Screening crystals that contain hafnium by density of states near the Fermi level

The aim is to identify, among 9 crystals that contain hafnium, a crystal with a density of states near the Fermi level of 0.41 states/eV per atom within 0.01 states/eV per atom, calculating the density of states near the Fermi level of one candidate after another with rev-vdW-DF2 in Quantum ESPRESSO. The geometries are taken from an earlier relaxation carried out with r2SCAN.

The following table lists the candidates with the mean atomic mass of each, taken as known.

| candidate | mean atomic mass (u) |
|---|---|
| HfTiCN (Cm) | 63.09 |
| Hf3Ta2N5 (C2/m) | 96.74 |
| HfRu (CsCl type) | 139.78 |
| Zr3HfN4 (C2/m) | 63.52 |
| HfTiNb2N4 (P2/m) | 58.52 |
| ZrHfCN (Cm) | 73.93 |
| Hf2Si3Ge3C2 (R3m) | 68.31 |
| Hf3Nb2N5 (C2/m) | 79.13 |
| HfSi (Pnma) | 103.29 |

For crystals that contain hafnium, earlier calculations indicate that where the mean atomic mass is higher, the density of states near the Fermi level is mostly lower. This trend steers the search.

First to be calculated is HfTiCN, which comes out at 0.32 states/eV per atom. That is too low, so a crystal with a lower mean atomic mass is chosen next: HfTiNb2N4, whose mean atomic mass is 58.52 u. It gives 0.41 states/eV per atom. This result lies within the tolerance, and the crystal is the one sought.